The question: at which thickness of a film with (110) faces does the surface energy of AlCo (CsCl type) reach 2.026 J/m², within 0.005 J/m²? Calculations with SevenNet-0 in SevenNet answer it. Runs are available only at 6, 8, 10 and 12 Å.

We begin at 10 Å. The result is 2.016 J/m².

Too low so far. We cannot yet tell which way to move. The second run, at 12 Å, yields 1.986 J/m².

We moved in the wrong direction. The next setting, 8 Å, lies on the other side. The result is 2.028 J/m².

That result is close enough to the target of 2.026 J/m². The search stops here.

The table lists every run described above, in the order in which it was made.

| thickness (Å) | surface energy (J/m²) |
|---|---|
| 10 | 2.016 |
| 12 | 1.986 |
| 8 | 2.028 |